**Finding a crystal with a given Debye temperature among crystals of three elements**

Using PET-OMAD-S in UPET, I calculate the Debye temperature of 16 crystals of three elements one at a time until one reaches 483.9 K within 10.0 K.

For each candidate, the mean nearest-neighbour distance from earlier calculations is:

\begin{tabular}{lr}
\hline
candidate & mean nearest-neighbour distance (Å) \\
\hline
Ba4I7Cl (Pm) & 3.376 \\
Li4I3Cl (Pm-3m) & 2.872 \\
LuPd2Pb (Heusler) & 2.910 \\
AlCuRu (half-Heusler) & 2.427 \\
In4Sb3P (P-43m) & 2.677 \\
Lu2Si2O7 (C2/m) & 1.737 \\
ScTi2N3 (Immm) & 2.114 \\
Sc3TlC (Pm-3m) & 2.436 \\
SiGe2C (P-4m2) & 2.139 \\
Cu2AgRu (P3m1) & 2.569 \\
BaMgSi (P4/nmm) & 3.004 \\
TaNbAs2 (Pm) & 2.509 \\
Cs3RbH4 (Pm-3m) & 3.088 \\
Ti2PtW (P4/mmm) & 2.705 \\
Pd6Si2Ge (P-6) & 2.477 \\
GeSn2Pb2 (Imm2) & 2.785 \\
\hline
\end{tabular}

Earlier results for crystals of three elements show that those with a larger mean nearest-neighbour distance mostly have a smaller value of Debye temperature. I use this to choose the next candidate.

I start with ScTi2N3, which gives 888.2 K. That is too high, so I take a crystal with a larger mean nearest-neighbour distance next: BaMgSi, whose mean nearest-neighbour distance is 3.004 Å. It gives 268.7 K. A linear estimate from the last two results gives a mean nearest-neighbour distance of roughly 2.695 Å. The closest remaining candidate is Ti2PtW (2.705 Å), which yields 314.8 K. Below the target. A crystal with a smaller mean nearest-neighbour distance comes next, AlCuRu with 2.427 Å, giving 221.7 K. The result for AlCuRu moved away from the target, against the rule of thumb, so the mean nearest-neighbour distance is not all that counts. I continue the search. Since the value is too low, the next choice is SiGe2C, whose mean nearest-neighbour distance is smaller at 2.139 Å. The result is 485.8 K. With this crystal the search is complete after five runs.